This search aimed to find the biaxial strain in the (0001) plane that brings the density of Al2PN (R3m) to 2.747 g/cm³, within 0.006 g/cm³. All runs used PBE in VASP. Calculations could be set up at -1.5, -0.75, 0, +0.75 and +1.5 % and at no other settings.

The search began at 0 %. The result was 2.688 g/cm³. Because stretching a crystal usually lowers its density and the last result was too low, the next setting followed directly: -1.5 %. Its run gave 2.748 g/cm³. The value was within the tolerance, so we stopped after two runs. Exactly 2.747 g/cm³ would lie at about -1.475 %, interpolated between the runs.